### Selecting from crystals of space group Pnma that contain platinum by linear thermal expansion coefficient at 300 K

Task: among 9 crystals of space group Pnma that contain platinum, identify one whose linear thermal expansion coefficient at 300 K is 8.85 ×10⁻⁶/K to within 0.05 ×10⁻⁶/K. The linear thermal expansion coefficient at 300 K is obtained with PBEsol calculations in VASP, one crystal at a time.

From earlier calculations, the Debye temperatures of the candidates are as follows.

```
candidate  elastic Debye temperature (K)
HfPtSi                             371.5
PtGe                               281.5
TiPtSi                             433.5
ZrPtSi                             419.3
PtSi                               339.6
AlPt                               301.7
LuPtSi                             304.2
NbPtSi                             383.4
TaPtSi                             320.4
```

In earlier results for crystals of space group Pnma that contain platinum, the Debye temperature and linear thermal expansion coefficient at 300 K mostly move in opposite directions, a higher Debye temperature going with a smaller linear thermal expansion coefficient at 300 K. This shapes the choice.

The calculation for HfPtSi, taken first, gives 7.61 ×10⁻⁶/K. Since the value falls short of the target, we choose a lower Debye temperature: AlPt (301.7 K), which gives 8.84 ×10⁻⁶/K. This crystal therefore meets the requirement, which ends the search.